The task is to find, among 11 crystals of three elements, one with a formation energy of -0.9410 eV/atom within 0.1000 eV/atom. Each candidate is calculated in turn with WC in SIESTA 5.4.2. Earlier calculations give the following values of volume per atom for the candidates.

| candidate | structure | volume per atom (Å³) |
|---|---|---|
| AgAsS | Pnma | 23.2 |
| SrHfO3 | R-3c | 13.5 |
| ZrNb7N8 | P2/m | 10.8 |
| Ca3SiS | P3m1 | 27.3 |
| Sr6CaLa7 | Pm | 40.3 |
| Cd2SeS | Cm | 26.6 |
| In3SbP2 | I-4m2 | 28.7 |
| Sn2SeS3 | R-3m | 24.3 |
| CaGeN2 | I-42d | 13.1 |
| LiLuF4 | I4_1/a | 11.6 |
| CdSnSb2 | I-42d | 34.9 |

To choose the next candidate, use the trend seen earlier for crystals of three elements: those with a larger volume per atom mostly have a higher formation energy.

Candidate one, Sr6CaLa7, has a formation energy of 0.0801 eV/atom. The result lies above the target, so CdSnSb2, whose volume per atom is smaller at 34.9 Å³, is tried. It gives 0.0367 eV/atom. Too high. Next is Ca3SiS, chosen for its smaller volume per atom of 27.3 Å³, and it gives -0.9064 eV/atom. That matches the target of -0.9410 eV/atom, and the search stops after three runs.